The aim is to find the biaxial strain in the (110) plane at which Sr2HfRuO6 (P4/mmm) attains a net spin moment per atom of 0.196 μB, to within 0.002 μB. Calculations with PBE in VASP 6.6.1 provide the answer. Only the settings -3, -1.5, 0, +1.5 and +3 % enter the calculations, so the answer must come from among them.

At 0 %, the first calculation yields 0.199 μB.
We need a second point to find the direction, as the result is too high. At -1.5 %, the calculation yields 0.195 μB.
That meets the target: at -1.5 %, the result is 0.195 μB, after two runs in all.
Interpolating between the runs, we expect exactly 0.196 μB at about -1.12 %.